### Picking from crystals that contain nickel a crystal with the right formation energy

To find a crystal with a formation energy of -0.62 eV/atom (within 0.05 eV/atom) among 13 crystals that contain nickel, I ran r2SCAN+rVV10 calculations in the unnamed code, one candidate after another. Earlier calculations already give us the mean nearest-neighbour distance for every candidate, listed here:

\begin{tabular}{lrr}
\hline
candidate & structure & mean nearest-neighbour distance (Å) \\
\hline
Ba3Ni & Cmmm & 3.0478 \\
NiIrSn4 & P4/mmm & 2.6979 \\
InNiCu2 & P4/mmm & 2.6103 \\
TiNi6Si4 & P-6m2 & 2.2750 \\
InNi2Cu & P4/mmm & 2.5939 \\
Ta2NiP3F3 & Cm & 2.1380 \\
CoNi3Si4 & R3 & 2.3197 \\
Zr3TiNi4Ge4 & P-43m & 2.4845 \\
CaNiO2 & Cmcm & 1.9916 \\
BaNiS3 & P6\_3/mmc & 2.4785 \\
NiRuSiGe & Pm & 2.3514 \\
V3Ni & Pm-3n & 2.3800 \\
Al5Ni & I4/mcm & 2.5132 \\
\hline
\end{tabular}

Earlier results for crystals that contain nickel show that those with a larger mean nearest-neighbour distance mostly have a higher formation energy, and I used that to guide the choice.

1. For NiIrSn4, the first candidate, the formation energy came out as -0.25 eV/atom.
2. Too high, so I moved to a crystal with a smaller mean nearest-neighbour distance, namely Al5Ni (2.5132 Å), which gave -0.24 eV/atom.
3. The result for Al5Ni moved away from the target, against the rule of thumb, so the mean nearest-neighbour distance is clearly not all that counts. Since the result is above the target, I picked V3Ni, whose mean nearest-neighbour distance is smaller, at 2.3800 Å. It came out at -0.17 eV/atom.
4. With V3Ni the search went backwards, despite the rule of thumb, so the mean nearest-neighbour distance evidently isn't everything. With the result too high, I turned to Ta2NiP3F3, which has a smaller mean nearest-neighbour distance (2.1380 Å), and obtained -1.26 eV/atom.
5. Drawing a straight line through the two latest results gives about 2.2801 Å for the mean nearest-neighbour distance. TiNi6Si4, at 2.2750 Å, is the nearest of the remaining crystals, and its result was -0.60 eV/atom.

This crystal fits the target, so no further candidates needed checking.